Which of 14 crystals that contain oxygen has an effective hole mass of 2.9 mₑ, to within 0.1 mₑ? We calculate the effective hole mass one candidate at a time with BEEF-vdW in VASP.

The minimum direct gap of each candidate is known from previous calculations and is given in the table.

| candidate | minimum direct gap (eV) |
|---|---|
| Sr2SiO4 (I4/mmm) | 4.654 |
| BaSrO4 (Cmmm) | 3.010 |
| LuBiO4 (I4_1/a) | 0.685 |
| LuGaO3 (cubic perovskite) | 3.891 |
| La2TaN3O (Immm) | 0.462 |
| NbAlPb2O6 (Fm-3m) | 2.886 |
| Sr2PbO4 (I4/mmm) | 1.513 |
| CO2 (Pnma) | 6.531 |
| ScTaSn2O6 (Fm-3m) | 2.029 |
| Cu2O (Pn-3m) | 0.487 |
| LuNbO4 (I4_1/a) | 3.817 |
| Lu2TaN3O (Immm) | 0.373 |
| CaBiAsO6 (P312) | 1.681 |
| Sr2Sb2S3O2 (C2/m) | 1.297 |

In earlier results for crystals that contain oxygen, a larger minimum direct gap usually came with a larger effective hole mass. The search makes use of this.

First we calculate Sr2PbO4 and obtain 1.6 mₑ. The result is below the target. Next is BaSrO4, with a larger minimum direct gap of 3.010 eV, which gives 2.9 mₑ. This crystal is the one we were looking for.